The change in volume per atom of point defects in crystals that contain arsenic and a search for a target value

Using the unnamed code with r2SCAN+rVV10, the change in volume per atom is calculated for one candidate at a time, to find which of 12 point defects in crystals that contain arsenic has a value of -1.7 %, within 0.2 %. For each candidate, the distance to the site's neighbours has been calculated before, and the values are given in the table below.

\begin{tabular}{lrrr}
\hline
candidate & crystal structure & defect & mean distance to neighbours (Å) \\
\hline
BeSnAs2 & I-42d & 25\% In & 2.62 \\
Al3InBAs5 & R3m & Pb-doped, cell of 40 atoms & 2.70 \\
Zn2GeSnAs4 & I-4 & Pb-doped, cell of 40 atoms & 2.68 \\
Al2AsP & P3m1 & N-doped, cell of 48 atoms & 2.05 \\
BiAs2S4 & P1 & Te-doped, cell of 28 atoms & 2.94 \\
GeAs2Te4 & R-3m & I-doped, cell of 28 atoms & 3.11 \\
Ga5In2As2P5 & R3m & 16.7\% Se & 2.54 \\
LaAsO4 & I4\_1/a & Ge-doped, cell of 24 atoms & 1.76 \\
Al3As2P & P3m1 & S-doped, cell of 24 atoms & 2.46 \\
In3Sb2As & Imm2 & Se-doped, cell of 30 atoms & 2.77 \\
Ga3InAs4 & Amm2 & Zn-doped, cell of 32 atoms & 2.41 \\
In3CuAs2Te2 & P-4m2 & Mn-doped, cell of 32 atoms & 2.71 \\
\hline
\end{tabular}

Among point defects in crystals that contain arsenic, a larger distance to the site's neighbours has mostly been found together with a larger change in volume per atom in earlier results, so this helped decide which candidate to try next.

For the first candidate, Ga5In2As2P5 with 16.7% Se, the calculated change in volume per atom is 0.7 %. This is too high, so the next candidate has a smaller distance to the site's neighbours: N-doped Al2AsP, with 2.05 Å. It gives -2.6 %. Since the result is below the target, a crystal with a larger distance to the site's neighbours is chosen next. This is Zn-doped Ga3InAs4, whose distance to the site's neighbours is 2.41 Å, and it gives -1.8 %. With this value inside the tolerance, this crystal is the one that was looked for.